Dependence of the mean nearest-neighbour distance of BAs (zinc blende) on strain along [111] under uniaxial stress

This section determines the strain along [111] under uniaxial stress at which the mean nearest-neighbour distance of BAs (zinc blende) equals 2.0805 Å to within 0.0004 Å, using PET-MAD-S 1.6 calculations in UPET. Runs can be performed at 0, +1.2, +2.4 and +3.6 % and at no other settings.

A first calculation at 0 % gives 2.0718 Å.

The current value is too low. It is known that stretching a crystal usually moves its atoms apart. The search therefore moves to +1.2 %, which yields 2.0748 Å.

A linear estimate from the last two runs gives about +3.5 %. Since +3.6 % is the nearest available setting, it is used next, yielding 2.0803 Å.

This value meets the target of 2.0805 Å within the tolerance, and no further run is needed.